The goal is a mean nearest-neighbour distance of 2.0831 Å for BaTiO3 (Amm2), give or take 0.0010 Å. The question is what strain along [100] under uniaxial stress gets there. We use PBE calculations in VASP to find out. Runs were possible at a fixed set of settings only. These were 0, +1.5, +3 and +4.5 %.

A first calculation at 0 % gives 2.0688 Å. The search tries +1.5 % next and gets 2.0766 Å. The reason for this choice is simple. The value was too low, and stretching a crystal usually moves its atoms apart. A straight line through the last two runs hits the target at about +2.7 %. The nearest available setting is +3 %. It gives 2.0831 Å. This is close enough to the target of 2.0831 Å. The search stops after three runs.